Which of 16 crystals of space group R3m has a longitudinal speed of sound of 5.3 km/s, within 0.2 km/s? The longitudinal speed of sound is calculated with PET-OMat-S in UPET, one candidate at a time.

The mean nearest-neighbour distance of each candidate is known from earlier calculations and is listed below.

```json
[
  {"candidate": "ScIn3Pt2", "mean nearest-neighbour distance (Å)": 2.7588},
  {"candidate": "Ni2SeS", "mean nearest-neighbour distance (Å)": 2.2907},
  {"candidate": "Ga4In3Sb7", "mean nearest-neighbour distance (Å)": 2.7379},
  {"candidate": "B5Sb3As2", "mean nearest-neighbour distance (Å)": 2.1675},
  {"candidate": "LiAlS2", "mean nearest-neighbour distance (Å)": 2.2424},
  {"candidate": "ZrHf2N2", "mean nearest-neighbour distance (Å)": 2.2764},
  {"candidate": "TiNbPC", "mean nearest-neighbour distance (Å)": 2.2888},
  {"candidate": "GaInBiAs", "mean nearest-neighbour distance (Å)": 2.6136},
  {"candidate": "ScAl2GaN4", "mean nearest-neighbour distance (Å)": 2.1002},
  {"candidate": "CaMnSeS", "mean nearest-neighbour distance (Å)": 2.7274},
  {"candidate": "TaSiC2", "mean nearest-neighbour distance (Å)": 1.9707},
  {"candidate": "GdYPt2Sn2", "mean nearest-neighbour distance (Å)": 2.8789},
  {"candidate": "Zr2W2C3", "mean nearest-neighbour distance (Å)": 2.1959},
  {"candidate": "Y5Ga2N7", "mean nearest-neighbour distance (Å)": 2.1469},
  {"candidate": "Ga4InBi5", "mean nearest-neighbour distance (Å)": 2.8148},
  {"candidate": "MgAlInO4", "mean nearest-neighbour distance (Å)": 1.9610}
]
```

For crystals of space group R3m, earlier results suggest that a larger mean nearest-neighbour distance usually comes with a lower longitudinal speed of sound, so the choice follows that trend.

The calculation for B5Sb3As2, the first candidate, gives a longitudinal speed of sound of 6.3 km/s.

A candidate with a larger mean nearest-neighbour distance should bring the value down. The next one is Ni2SeS, whose mean nearest-neighbour distance is 2.2907 Å, and it gives 5.2 km/s.

This crystal is the one sought, and the search ends.